## Which of the crystals that contain calcium has the wanted Young's modulus

Our target is a Young's modulus of 40.67 GPa, with a tolerance of 7.00 GPa, somewhere among 10 crystals that contain calcium. We calculate the candidates one by one with PBE in GPAW. We start from the mean nearest-neighbour distance of the candidates, taken from earlier calculations and collected in the table below.

| candidate | mean nearest-neighbour distance (Å) |
|---|---|
| CaMoGeO6 (P312) | 1.9776 |
| Sr7Ca (Fm-3m) | 4.2180 |
| CaS (rock salt) | 2.8592 |
| CaTl (CsCl type) | 3.3745 |
| CaV2O6 (Fm-3m) | 1.9593 |
| CaPbB4C4 (I422) | 1.8048 |
| SrCaSn2O6 (Fm-3m) | 2.2082 |
| Ca6SbAsN2 (Fm-3m) | 2.6118 |
| CaMgRh4O8 (F-43m) | 2.0732 |
| CaIr2 (cubic Laves) | 2.8329 |

The search is guided by a trend seen in earlier results for crystals that contain calcium. Those with a larger mean nearest-neighbour distance mostly have a lower Young's modulus.

We start with Ca6SbAsN2, which gives 117.65 GPa. Too high, so we choose a larger mean nearest-neighbour distance. The next candidate is CaTl (3.3745 Å), which gives 43.95 GPa. Since this matches 40.67 GPa within the tolerance, the search ends with this crystal.